**ZnTe (wurtzite): matching a target volume per atom by adjusting the biaxial strain in the (11-20) plane**

The question here is at which biaxial strain in the (11-20) plane the volume per atom of ZnTe (wurtzite) reaches 30.51 Å³, within 0.08 Å³. We answer it with MACE-MPA-0 calculations in MACE. Runs can be done at 0, +1, +2 and +3 %, but not at any setting in between or beyond.

The search begins at +1 %, with a result of 30.28 Å³. The current result is too low. Given that stretching a crystal usually gives it more volume, the setting +3 % is the sensible next step, and it yields 31.05 Å³. A straight line through the last two runs reaches the target at about +1.6 %. The nearest available setting is +2 %, which gives 30.66 Å³. The search ends without a match. The neighbouring settings +1 % and +2 % give results on either side of 30.51 Å³, and neither falls within the tolerance. Closest is +2 %, at 30.66 Å³. Drawing a straight line between them puts the target at roughly +1.6 %.